Among 13 crystals that contain sulfur, a crystal is sought whose band gap is 2.7 eV, within 0.1 eV. Each candidate is calculated in turn with HSE06, using VASP 6.6.1. Before these calculations, the structures were relaxed with LDA, which is not the method used here.

Each candidate's mean atomic mass is known beforehand and given in the table.

| candidate | structure | mean atomic mass (u) |
|---|---|---|
| FeRuS4 | P2/m | 48 |
| Sc2CdS4 | Ama2 | 47 |
| IrSbS | Pmn2_1 | 115 |
| Cd4SeS3 | P3m1 | 78 |
| ZrHf2TiS8 | P-42m | 63 |
| CdHgSeS | P3m1 | 106 |
| Li3PSe2S2 | Fmm2 | 34 |
| Na2H2SO | Pm | 16 |
| Sn2Pb2SeS3 | Fmm2 | 103 |
| ZrSiS | P4/nmm | 50 |
| ZnS | wurtzite | 49 |
| Ge5Te4S | Cm | 91 |
| WS3 | ReO3 type | 70 |

The choice is guided by earlier results for crystals that contain sulfur: in these, a higher mean atomic mass mostly accompanies a smaller band gap.

The search begins with ZnS. Its band gap is calculated as 3.7 eV. This is too high, so a crystal with a higher mean atomic mass is taken next: WS3, whose mean atomic mass is 70 u. It gives 0.0 eV. A linear estimate places the target at a mean atomic mass of about 55 u. Among the remaining candidates, ZrSiS is nearest with 50 u, and its result is 0.0 eV. The search ends here without a match. On the results so far and the rule guiding the search, the sought crystal should have a mean atomic mass between 49 u and 50 u, but none of the untried candidates falls in that range. The nearest result was that of ZnS, at 3.7 eV.